## Which of the crystals of space group P-3m1 that contain ruthenium has the wanted elastic constant C44?

In this part we want to find which of 9 crystals of space group P-3m1 that contain ruthenium has an elastic constant C44 of 89.2 GPa, within 2.0 GPa. The elastic constant C44 is calculated for one candidate at a time with PBEsol in VASP.

The table below lists the formation energy of each candidate, taken from earlier calculations.

```
candidate,formation energy (eV/atom)
Ni2RuSi6,-0.4346
RhRu,-0.0123
NbAl2Ru3,-0.6345
Al2CuRu3,-0.2550
TiAl2Ru3,-0.7202
NiRu2,0.1513
Nb4Ru2CN,-0.5168
Al3Ni2Ru,-0.6628
Ru3Si2,-0.3461
```

Our choice was guided by earlier results for crystals of space group P-3m1 that contain ruthenium, where those with a higher formation energy mostly also have a higher elastic constant C44. The first candidate is Ni2RuSi6, and its elastic constant C44 comes out as 52.8 GPa. That falls short of the target. Moving to a higher formation energy, we tried RhRu at -0.0123 eV/atom, which gives 111.9 GPa. Drawing a straight line through the two latest results, we expect the target near a formation energy of -0.1745 eV/atom. The closest remaining candidate is Al2CuRu3 at -0.2550 eV/atom, which gives 90.3 GPa. That is close enough, so this is the one.